To find the biaxial strain in the (0001) plane that brings the in-plane stress of Al2PN (P3m1) to -3.897 GPa within 0.500 GPa, runs with PET-MAD-S 1.6 in UPET 0.3.1 are made at several settings. Runs could be performed at -2, -1, +1 and +2 % and at no other settings.

At -1 %, the first run yields -2.402 GPa.

Here the value was too high, and more stretching needs more tensile stress. The next setting chosen on that basis was -2 %, giving -4.931 GPa.

For the neighbouring settings -2 % and -1 %, the results fall on either side of -3.897 GPa and both lie outside the tolerance. -2 % is the closer, with -4.931 GPa. A straight line between the two results meets the target at about -1.6 %.